### Tuning the transverse strain of YZnIn (Imma) by strain along [010] under uniaxial stress

Goal: find the strain along [010] under uniaxial stress that brings the transverse strain of YZnIn (Imma) to 0.397 %, give or take 0.070 %. Method: revPBE, code: SIESTA. Runs are possible only at -3, -1.5, +1.5 and +3 %.

Our first setting is +3 %. It gives -0.673 %.

The value so far is too low. Since a crystal that is stretched in one direction usually shrinks across it, the next setting to try is +1.5 %, which gives -0.376 %.

The linear estimate from the two latest results is about -2.4 %. At -3 %, the nearest available setting, the result is 0.750 %.

Drawing a straight line through the last two points puts the target near -1.6 %. So we go to -1.5 %, which gives 0.400 %.

This is close enough to the target of 0.397 %, and the search stops after four runs.